## Finding the pressure that gives TaNbN2 (Pmmn) a chosen volume per atom

For TaNbN2 (Pmmn), the question is which pressure gives a volume per atom of 10.716 Å³, with a tolerance of 0.020 Å³. The runs use PBE in VASP. Calculations are available only at 0, 2.5, 5 and 10 GPa.

A first run at 0 GPa yields 10.804 Å³.

So far the value is too high. It is known that pressure lowers the volume per atom, and this points to 5 GPa as the next setting. The calculation there gives 10.638 Å³.

A linear estimate from the two latest runs gives about 2.7 GPa. Running at 2.5 GPa, the closest available setting, yields 10.719 Å³.

The target is reached within the tolerance, and the search finishes here.